This section describes a search for the biaxial strain in the (100) plane at which the calculated maximum atomic spin moment of FeCo2NiB2 (Fmm2) equals 1.85 μB within 0.01 μB. All runs used PBEsol as implemented in VASP 6.6.1. Runs are available at -3, -2, -1 and 0 % and at no other settings.

A calculation at -3 % gives a value of 1.72 μB. An undershoot at the very first run, which used the outermost setting, leaves a single direction open. Moving one step in that direction, to -1 %, gives 1.80 μB. The last two values, joined by a straight line, point to about +0.2 %. Since 0 % is the closest available setting, it was used next and gives 1.86 μB. With the target of 1.85 μB now matched within the tolerance, the search ends after three runs.